To find the strain along [11-20] under uniaxial stress that brings the volume per atom of GeO2 (P3_121) to 14.33 Å³ within 0.01 Å³, a series of MACE-MPA-0 calculations was run in MACE. Calculations are, however, available only at -0.75, 0, +0.75 and +1.5 %, so the answer must be drawn from these settings alone.

The first run, at -0.75 %, gives 14.31 Å³. +0.75 % is the setting taken next. The reasoning is straightforward: the value is at present too low, and stretching a crystal usually gives it more volume. At +0.75 % the calculation gives 14.42 Å³. The results at -0.75 % and +0.75 % fall on either side of the target. A run at the intermediate setting 0 % gives 14.37 Å³. The available settings do not permit the target to be met. The results for -0.75 % and 0 %, which are neighbours, lie on either side of 14.33 Å³, yet each misses it by more than the tolerance. -0.75 % gives the closest value, 14.31 Å³. A straight line between the two results crosses the target at around -0.50 %.